This search looks for the share of As replaced by P that brings the Young's modulus of AlGaIn2As4 (Pmm2) to 90.00 GPa, with a tolerance of 1.00 GPa, using PET-OMat-S calculations run in UPET 0.3.1. We were able to run the calculations at 0, 25, 50, 75 and 100 %, and at no other settings.

The initial setting is 0 %, and it gives 76.18 GPa. The starting setting was at one end of the range, and the value it produced is too low. This leaves only settings on one side to try. We therefore continue with 25 %, which yields 80.98 GPa. A straight line through the last two runs reaches the target at about 72 %. The nearest available setting is 75 %, which gives 90.68 GPa. The result is close enough to the target of 90.00 GPa, and the search stops after three runs.